Finding a crystal with a set density among crystals that contain chlorine

Using r2SCAN+D3(BJ)-ATM in the unnamed code, calculate the density of 11 crystals that contain chlorine one by one until one comes to 1.97 g/cm³ within 0.20 g/cm³.

Known mean atomic mass for all candidates:

| candidate | mean atomic mass (u) |
|---|---|
| SbI3ClF7 (P1) | 55.91 |
| Cs4GeSnCl12 (R-3m) | 63.80 |
| CuSbCl4 (C2/m) | 54.52 |
| Cd2AgCCl (P4/mmm) | 76.03 |
| MgCl2 (R-3m) | 31.74 |
| As2H2C9S2Cl2 (P-1) | 23.23 |
| Ca2NCl (R-3m) | 32.40 |
| As2SeSBrCl (Pm) | 62.70 |
| CdBiClO2 (P2_1/m) | 77.77 |
| Li5NCl2 (R-3m) | 14.95 |
| Nb2Br5Cl3 (Cm) | 69.17 |

Within crystals that contain chlorine, earlier results suggest that a higher mean atomic mass mostly means a higher density. Candidates picked with that in mind. Run 1: Cd2AgCCl, with a density of 6.93 g/cm³. Since the last result is too high, tried As2H2C9S2Cl2 (a lower mean atomic mass, 23.23 u) and got 2.39 g/cm³. The last two results, joined by a straight line, meet the target at a mean atomic mass of about 18.35 u. Of the remaining crystals, Li5NCl2 (14.95 u) is closest. It gives 1.88 g/cm³. This crystal meets the target of 1.97 g/cm³. Search ended after three runs.